Question: at which biaxial strain in the (0001) plane does the mean nearest-neighbour distance of Si3GeC4 (P3m1) come to 1.891 Å, within 0.001 Å? I answer it with PET-MAD-S 1.6 calculations in UPET. I have no settings other than -0.75, 0, +0.75 and +1.5 % to work with.

At 0 % the result is 1.896 Å. Current result: too high. Because stretching a crystal usually moves its atoms apart, the next setting is -0.75 %. It gives 1.892 Å. That is within the tolerance, so I stop here.